Which of 13 crystals that contain boron has a mean nearest-neighbour distance of 2.1907 Å, within 0.0300 Å? The mean nearest-neighbour distance was calculated with PBEsol in VASP, one candidate at a time. We already know the mean atomic mass for all candidates, as shown below.

```
candidate       structure  mean atomic mass (u)
Fe3CoB4            Pmn2_1                  33.7
Ga2BAs2P             Imm2                  55.2
BBr3               P6_3/m                  62.6
InBAsN                R3m                  53.6
AlGa2BAs4             R3m                  59.6
WMoB4                 R3m                  53.8
B4C                    Cm                  11.1
KAu2BN2            I4/mmm                  78.6
GaIn2B3N6              Cm                  34.7
Al2GaIn4B3Sb10         C2                  91.6
FeCoB2             Pmn2_1                  34.1
YAlB2N4              P3m1                  24.2
LiPbBO4               I-4                  41.3
```

The choice is guided by earlier results for crystals that contain boron. In these, crystals with a higher mean atomic mass mostly also have a larger mean nearest-neighbour distance.

A first calculation for AlGa2BAs4 yields a mean nearest-neighbour distance of 2.3065 Å. Too high, so we looked for a lower mean atomic mass. The choice is WMoB4, whose mean atomic mass is 53.8 u, and the result is 1.9306 Å. A linear estimate from the last two results points to a mean atomic mass near 57.8 u. The closest remaining candidate is Ga2BAs2P, at 55.2 u, which yields 2.1769 Å. So this is the crystal we were after, and no further candidates need checking.